**Finding the pressure that gives Y2CuO4 (I4/mmm) a chosen volume per atom**

At which pressure does the volume per atom of Y2CuO4 (I4/mmm) reach 12.06 Å³, within 0.03 Å³? Calculations with PBEsol in Quantum ESPRESSO 7.5 answer the question. Calculations are available only at 0, 2, 4, 6 and 8 GPa.

The calculation at 6 GPa, the first in the series, gives 11.66 Å³. So far the value is too low. It is known that pressure lowers the volume per atom, and this points to 4 GPa as the next setting. The calculation there gives 11.78 Å³. On a straight line through the last two runs, the target falls at roughly -0.7 GPa. The next run is therefore at 0 GPa, which gives 12.08 Å³. That is close enough to the target of 12.06 Å³, and the search stops here.